In this example, runs with r2SCAN+D3(BJ) in VASP 6.6.1 are made at different settings of pressure until the change in volume per atom of ZrReTe2S2 (P-6m2) lies within 0.200 % of −3.943 %. The setting can take only the values 0.5, 1, 1.5 and 2 GPa, and each run uses one of these.

A first calculation at 2 GPa gives −4.783 %. An extreme setting was used first, and the value it produced is below the target. Because no setting lies further out, the search proceeds inward to 1.5 GPa, which gives −3.840 %. This meets the target of −3.943 % within the tolerance. The search is complete. If the runs are interpolated, the setting that gives exactly −3.943 % is about 1.555 GPa.